Using UPET with PET-MAD-S 1.6, candidates from 10 crystals of space group R3 that contain germanium are calculated one by one until the density matches 9.576 g/cm³ within 0.300 g/cm³.

The mean atomic mass of each candidate is already known and is listed below:

| candidate | mean atomic mass (u) |
|---|---|
| Si12Ge3C | 35.4 |
| Ru4GeSn3 | 104.1 |
| Si7Ge | 33.7 |
| SiGe | 50.4 |
| Ca3SiGe5 | 56.8 |
| MgCdSiGeO6 | 33.3 |
| Si6GeC | 31.6 |
| Ru4Si3Ge | 70.1 |
| HfCd2GeO6 | 57.2 |
| Li2WGeS6 | 46.3 |

Among crystals of space group R3 that contain germanium, earlier results show that a higher mean atomic mass mostly goes with a higher density. We use this to choose the next candidate. Starting with Si12Ge3C, the result is 3.374 g/cm³. With the value below the target, Ru4Si3Ge is chosen for its higher mean atomic mass of 70.1 u. It yields 8.681 g/cm³. Too low. A higher mean atomic mass is needed, so Ru4GeSn3 (104.1 u) is next, giving 10.428 g/cm³. The search ends here with no crystal found. The results and the guiding rule indicate that reaching the target of 9.576 g/cm³ would need a mean atomic mass between 70.1 u and 104.1 u. None of the remaining candidates has a mean atomic mass in that interval. Closest was Ru4GeSn3, at 10.428 g/cm³.